The aim is to find the biaxial strain in the (11-20) plane at which Li2TiMoO6 (R3) has an effective hole mass of 2.22 mₑ, within 0.01 mₑ. Method: PBE in VASP. The available settings are -3, -1.5, 0 and +1.5 %, and no others can be run.

A run at 0 % yields 2.12 mₑ. That is too low, and one run does not show which way to go. A second run at -3 % gives 2.06 mₑ.

The last step went the wrong way. The next run goes to the other side, at +1.5 %, and gives 2.22 mₑ. That result is close enough to 2.22 mₑ. The search stops after three runs.